Task: among 11 crystals that contain germanium, find one with an effective hole mass of 1.89 mₑ (tolerance 0.10 mₑ). Method: mBJ, in VASP 6.6.1, one candidate per run. Before these calculations, the structures had been relaxed with PBEsol. For each candidate, the band gap is already available from earlier calculations:

| candidate | structure | band gap (eV) |
|---|---|---|
| Si5Ge5SnC | Cm | 0.68 |
| TaAlGe2O6 | Fm-3m | 2.89 |
| Si3GeO8 | C2 | 7.14 |
| Mg2SiGeO6 | R3 | 6.65 |
| ZrHfGeSnO8 | Pm | 3.66 |
| TiZn2GeO6 | R3 | 3.33 |
| Si5Ge6Sn | Cm | 0.88 |
| ZrSi2GeN4O2 | P1 | 4.32 |
| SiGePb2O8 | Cmm2 | 0.82 |
| Zn2GeO4 | spinel | 3.51 |
| ZrTiGe2O6 | I4mm | 2.49 |

Earlier results for crystals that contain germanium show that those with a larger band gap mostly have a larger effective hole mass. This guides the choice among the candidates.

First candidate: Si5Ge6Sn, with an effective hole mass of 0.18 mₑ.

Below the target, so the choice moves to a larger band gap. ZrSi2GeN4O2 (4.32 eV) gives 1.88 mₑ.

The result matches the target 1.89 mₑ, so this is the crystal looked for. The search stops after two runs.